# Substitution energy across indium-doped crystals

Using PBE in the unnamed code, candidates from 16 indium-doped crystals are calculated one after the other until one has a substitution energy within 0.2 eV of 1.6 eV. Previous calculations give these changes in volume per atom for the candidates.

```
candidate    crystal structure                      defect  change in volume (%)
SiGe3O8                   P2/m  In-doped, cell of 48 atoms                   3.7
LiZnFe2As2                P4mm  In-doped, cell of 24 atoms                   2.7
Zn2SiSnO6                   R3  In-doped, cell of 40 atoms                   3.3
AlGa5N6                     Cm  In-doped, cell of 48 atoms                   1.4
Ti2Ta2Si3Ge                 Pm  In-doped, cell of 32 atoms                   1.3
HfGe2Sn                    R3m  In-doped, cell of 28 atoms                  -0.1
SnPb2Se3                 P-3m1  In-doped, cell of 24 atoms                  -0.6
SnS2                     Fd-3m  In-doped, cell of 24 atoms                   0.4
WSiC2                   P6_3mc  In-doped, cell of 32 atoms                   3.0
CdSO4                   Pmn2_1  In-doped, cell of 24 atoms                   2.7
SiGe4Sn3                    Cm  In-doped, cell of 32 atoms                  -0.3
BaTiO3                P6_3/mmc  In-doped, cell of 30 atoms                   3.9
Sn4As3                    R-3m  In-doped, cell of 28 atoms                  -0.5
Ge3Sn                      R3m  In-doped, cell of 28 atoms                   1.6
CuAu3Sn4                 P-3m1  In-doped, cell of 32 atoms                  -0.4
SnO2                      Pbcn  In-doped, cell of 24 atoms                   1.6
```

For indium-doped crystals, past results show a larger change in volume per atom usually together with a higher substitution energy. Candidates are picked accordingly.

A first calculation on In-doped WSiC2 returns 2.4 eV.

Above target, so the next pick is In-doped LiZnFe2As2, whose change in volume per atom, 2.7 %, is smaller. Result: 1.7 eV.

Close enough to 1.6 eV. This crystal is the one, found after two runs.